**Crystals that contain aluminium selected by elastic constant C12**

Which of 15 crystals that contain aluminium has an elastic constant C12 of 20.7 GPa, to within 5.0 GPa? The elastic constant C12 is obtained candidate by candidate from r2SCAN calculations in VASP.

Values of formation energy for the candidates, obtained in earlier calculations, are collected in the table below.

```
candidate    structure  formation energy (eV/atom)
AlIn4P5          I-4m2                     -0.4335
Al3CuAs2S2       P-4m2                     -0.7714
Al2O3             R-3c                     -3.3746
Hf3AlC2       P6_3/mmc                     -0.9622
AlInSbAs          P3m1                     -0.3112
AlIn5N6           P31m                     -0.3695
La3Al       Cu3Au type                     -0.2232
Al2AgAsSe2       I-4m2                     -0.6798
TiAl3       Cu3Au type                     -0.4171
NbAlPb2O6        Fm-3m                     -2.4116
AlTlSb2          P-4m2                     -0.0667
MgAlAg2        Heusler                     -0.1661
NbAl5Pt2        I4/mmm                     -0.6949
Sc3AlC           Pm-3m                     -0.7271
AlIn4Sb5         I-4m2                     -0.2349
```

The choice of candidates rests on a trend seen in earlier results for crystals that contain aluminium, where a higher formation energy mostly comes with a lower elastic constant C12.

AlIn4P5 is taken first and gives 30.7 GPa. Since the result is too high, AlIn4Sb5 is chosen next for its higher formation energy (-0.2349 eV/atom). Its calculation yields 19.9 GPa. With its result inside the tolerance, this crystal is the one sought, and no further candidates are examined.